To see where the band gap of MnI2 (C2/m) comes to 2.136 eV within 0.008 eV, I varied the strain along [010] under uniaxial stress and calculated each case with mBJ in VASP 6.6.1. The structures themselves come from an earlier relaxation with rev-vdW-DF2. The settings available to me are 0, +1.2, +2.4 and +3.6 %, and nothing in between.

I started at 0 % and got 2.068 eV. The value from my first run was too low, and that run had used the last setting available in that direction. That left one side only, so I tried +2.4 % and got 2.196 eV. From a linear estimate based on the last two results, the target should lie near +1.3 %. I ran the closest available setting, +1.2 %, and got 2.134 eV. This meets the target of 2.136 eV within the tolerance, and I ended the search after three runs.